The task is to find the biaxial strain in the (110) plane at which Hf2CuAuSi4 (P-4m2) has a density of 9.422 g/cm³, within 0.020 g/cm³, using PET-MAD-S 1.6 in UPET. Calculations are available only at the following settings: -0.8, 0, +0.8 and +1.6 %.

A first run is made at 0 %. It gives 9.538 g/cm³.
The value so far is too high. Since stretching a crystal usually lowers its density, the next run uses +1.6 %, which gives 9.326 g/cm³.
A straight line through the two latest runs gives about +0.88 %. Rounded to the nearest setting, +0.8 %, the run yields 9.433 g/cm³.
With this value inside the tolerance, the search is complete after three runs.